At which pressure the lattice parameter a of Pd2Si (P6_3/mmc) comes to 4.114 Å, within 0.003 Å, is settled here by calculations with r2SCAN in VASP 6.6.1. Within this work, runs are possible at 0, 5, 10, 15 and 20 GPa and at no other settings.

Starting at 0 GPa, the calculation gives 4.164 Å. It is known that pressure usually shortens the lattice parameters. With the present value too high, the next run therefore uses 10 GPa, which yields 4.132 Å. Drawing a straight line through the last two results puts the target at about 15.6 GPa, so the next run is at 15 GPa, the nearest setting available. It gives 4.113 Å. Since this result is close enough to the target of 4.114 Å, the search ends.